# Finding a crystal with a set maximum zone-centre phonon frequency without LO shift among crystals with the cubic perovskite structure

Which of 11 crystals with the cubic perovskite structure had a maximum zone-centre phonon frequency without LO shift of 320.2 cm⁻¹, within 20.0 cm⁻¹? We calculated one candidate after another with r2SCAN in the unnamed plane-wave code.

From earlier calculations, the candidates had the following values of volume per atom:

```
candidate  volume per atom (Å³)
SrHfO3                     14.0
RbTaO3                     13.1
CaLiF3                     10.1
YAlO3                      10.0
CsZnF3                     15.0
RbCdF3                     17.2
LiTaO3                     12.1
BaZrS3                     25.5
NaSbO3                     11.9
TiGeO3                     11.4
CaSnO3                     13.0
```

In earlier results for crystals with the cubic perovskite structure, the maximum zone-centre phonon frequency without LO shift was mostly lower when the volume per atom was larger. The candidates were chosen with this in mind.

1. The first candidate was SrHfO3, with a maximum zone-centre phonon frequency without LO shift of 589.9 cm⁻¹.
2. The result was above the target, so RbCdF3 came next, at a larger volume per atom of 17.2 Å³. It gave 421.5 cm⁻¹.
3. To bring the value down, we picked BaZrS3, with a larger volume per atom of 25.5 Å³, and obtained 325.7 cm⁻¹.

This was the crystal the search had been looking for, found after three runs.